At which strain along [11-20] under uniaxial stress does the mean nearest-neighbour distance of MgSe (wurtzite) reach 2.580 Å, within 0.001 Å? We answer this with WC calculations in SIESTA. We can run the calculation at -2.25, -1.5, -0.75 and 0 %, but not at any other setting.

The search begins at 0 %, which gives 2.589 Å. The value so far is too high. Since stretching a crystal usually moves its atoms apart, the next run moves to −1.5 %. It gives 2.583 Å. Drawing a straight line through the last two points gives about −2.25 %. The nearest setting we can use, −2.25 %, yields 2.580 Å. That meets the target of 2.580 Å within the tolerance. The search ends after three runs.